## Selecting a crystal with a target maximum zone-centre phonon frequency without LO shift from crystals that contain tellurium

From 12 crystals that contain tellurium, a crystal with a maximum zone-centre phonon frequency without LO shift of 142.3 cm⁻¹, within 8.0 cm⁻¹, was sought. Each candidate was calculated individually with rev-vdW-DF2 in CP2K.

The search was guided by the known mean atomic mass of each candidate, given in the table below.

\begin{tabular}{lr}
\hline
candidate & mean atomic mass (u) \\
\hline
B2Te5 (I4/m) & 94.23 \\
WTeSe (P-6m2) & 130.14 \\
Sb2Te2S (R3m) & 106.16 \\
Hg2TeS (R3m) & 140.21 \\
ScSbTeSe2 (R3m) & 90.45 \\
In2TeSe (R3m) & 109.05 \\
Hg5Te4Se (I4/mmm) & 159.23 \\
Hg2TeSe (P-4m2) & 151.94 \\
KLiTe (P6\_3/mmc) & 57.88 \\
Ge2Sb2Te5 (P-3m1) & 114.09 \\
Zn2TeSe (P-4m2) & 84.33 \\
Cd2TeSe (P-4m2) & 107.85 \\
\hline
\end{tabular}

The choice was guided by earlier results for crystals that contain tellurium, in which a higher mean atomic mass mostly went with a lower maximum zone-centre phonon frequency without LO shift. A first calculation for Sb2Te2S yielded a maximum zone-centre phonon frequency without LO shift of 196.9 cm⁻¹. As the last result was too high, the search moved to a higher mean atomic mass and took Ge2Sb2Te5 (114.09 u), giving 179.8 cm⁻¹. From the last two results, a straight line indicated a mean atomic mass of about 131.48 u. Of the crystals not yet calculated, WTeSe (130.14 u) was closest and gave 285.2 cm⁻¹. The rule of thumb failed for WTeSe, whose result lay further from the target. The mean atomic mass alone was therefore not decisive, and the search went on. As the last result was too high, the search moved to a higher mean atomic mass and took Hg5Te4Se (159.23 u), giving 131.8 cm⁻¹. A straight line through the last two results placed the target at a mean atomic mass of about 157.24 u. Of the remaining candidates, Hg2TeSe came closest (151.94 u) and gave 142.4 cm⁻¹. This crystal met the requirement, and the search ended after five runs.